At which strain along [0001] under uniaxial stress does the mean nearest-neighbour distance of LiMg2 (P6_3/mmc) reach 3.048 Å, within 0.004 Å? PBEsol calculations in SIESTA are used to find out. The accessible settings are limited to -2, -1, 0, +1 and +2 %.

We start at +2 % and obtain 3.096 Å. The value so far is too high. Since stretching a crystal usually moves its atoms apart, the next run uses +1 %, which gives 3.072 Å. A straight line through the two latest results crosses the target at roughly 0.0 %. With 0 % as the nearest available setting, the run gives 3.049 Å. The tolerance is met, and the search concludes.